This search asks which biaxial strain in the (110) plane gives InF3 (ReO3 type) a band gap of 7.29 eV, to within 0.01 eV. Each step is a G0W0@PBE calculation in VASP. We take the structures as relaxed with PBE and do not relax them again. Only the settings -3, -2, -1 and 0 % are available for calculation.

The search opens at −3 % with a result of 7.32 eV.

No setting lies past the first one, and that first run gives a value that is too high. The search therefore turns to the remaining side and tries −2 %, which produces 7.29 eV. That meets the target of 7.29 eV within the tolerance, so no further runs are needed.